For Si3GeC2 (Cm), the goal is a strain normal to the plane of 1.2 % within 0.1 %, and PBEsol calculations in VASP are used to find the biaxial strain in the (001) plane that achieves it. Because the runs could be performed only at -1.5, -0.75, +0.75 and +1.5 %, the search for the wanted value is restricted to these settings.

Starting at +0.75 %, the calculation returns -0.6 %. The value so far was too low. Because a crystal that is stretched in a plane usually gets thinner across it, the next run used -0.75 %, which gave 0.6 %.

Following a linear estimate of about -1.50 % from the last two runs, we take the closest available setting, -1.5 %, which gives 1.2 %. The result falls within the tolerance, which ends the search after three runs.